We search 15 crystals that contain sulfur for a minimum direct gap of 3.6 eV, within 0.1 eV. Each candidate is calculated in turn with SCAN in GPAW. A separate relaxation with r2SCAN gave the crystal structures used here. The table below gives the known mean atomic mass of each candidate.

```
candidate  structure  mean atomic mass (u)
NbCu3S4        I-42m                    51
ScAg2AsS4       P2/m                    58
ZnPb3SeS3         Pm                   108
GaInS2          I222                    62
ZnCd3S4        P-43m                    66
In2TeS          Ima2                    97
Mg2AlCuS4      I-42m                    33
CdPbSeS         P3m1                   108
HfTiS4        P2_1/m                    59
Ge2SnS2O4         P1                    44
Zn3BeS4         P3m1                    42
ZnBeTeS           Cm                    59
Mg3ZnSeS3         Pm                    39
Mg3ZnS4        P-43m                    33
ZnBeS2         P-4m2                    35
```

For crystals that contain sulfur, a higher mean atomic mass mostly goes with a smaller minimum direct gap. The search uses this trend to pick candidates.

The search begins with Ge2SnS2O4, which gives a minimum direct gap of 2.2 eV. Since the result is too low, Mg3ZnS4 comes next. Its mean atomic mass of 33 u is lower. The calculation gives 3.6 eV. This crystal meets the target of 3.6 eV. No more candidates need testing.